Screening of crystals that contain zirconium for a given formation energy

Calculations with PBEsol in CP2K are made for one candidate at a time to find which of 8 crystals that contain zirconium has a formation energy of −1.7563 eV/atom to within 0.0900 eV/atom. Starting point: mean nearest-neighbour distance per candidate, from earlier calculations.

| candidate | structure | mean nearest-neighbour distance (Å) |
|---|---|---|
| BaCaZrTiO6 | F-43m | 2.15 |
| Ca2ZrSnO6 | Fm-3m | 2.21 |
| MgZr4O8 | R-3m | 2.14 |
| ZrPtSi | half-Heusler | 2.63 |
| ZrAl2 | cubic Laves | 2.80 |
| CaZrTe3 | Pnma | 2.93 |
| YZrPt2 | Amm2 | 2.80 |
| SrZrO3 | R3m | 2.18 |

Among crystals that contain zirconium, a larger mean nearest-neighbour distance has mostly gone with a higher formation energy in earlier results, and the search uses this to choose the next candidate.

First candidate: BaCaZrTiO6. Calculated formation energy: −3.2345 eV/atom.

Too low. Moving to a larger mean nearest-neighbour distance, ZrPtSi (2.63 Å) is calculated and yields −1.0869 eV/atom.

Above target. The next candidate, Ca2ZrSnO6, has a smaller mean nearest-neighbour distance of 2.21 Å and returns −2.6427 eV/atom.

Search closed without a match. From the results so far and the rule guiding the search, the wanted crystal should have a mean nearest-neighbour distance between 2.21 Å and 2.63 Å, yet none of the untried candidates falls in that range. The closest result was that of ZrPtSi, at −1.0869 eV/atom.